**The transverse speed of sound of crystals that contain calcium and the choice of one crystal to match a target**

Using PBEsol in CP2K 2026.2, we calculated the transverse speed of sound of one candidate at a time, looking among 11 crystals that contain calcium for a value of 2.04 km/s within 0.10 km/s. The table below listed the candidates with their mean atomic mass, which was known before the search began.

| candidate | structure | mean atomic mass (u) |
|---|---|---|
| CaCdSn2O6 | R3 | 49 |
| CaSnO3 | R-3 | 41 |
| SrCa2AsBr3 | P4/mmm | 69 |
| CaPbCl4 | R-3m | 65 |
| CaAuSb | half-Heusler | 120 |
| CaRu4Sb12 | Im-3 | 112 |
| CaLiH3 | cubic perovskite | 10 |
| Ca6AuSiN2 | Fm-3m | 49 |
| CaHgC2O6 | R-3 | 36 |
| Ca2SiGeO6 | Fm-3m | 28 |
| BaSr2CaSb2O | I4mm | 87 |

For crystals that contain calcium, earlier results indicated that a higher mean atomic mass mostly went with a lower transverse speed of sound. We used this to choose among the candidates. Starting with CaRu4Sb12, we found a transverse speed of sound of 2.34 km/s. Being too high, the result led to the choice of CaAuSb, a crystal with a higher mean atomic mass of 120 u, which yielded 2.04 km/s. The result was within the tolerance of the target, which identified this crystal as the one sought.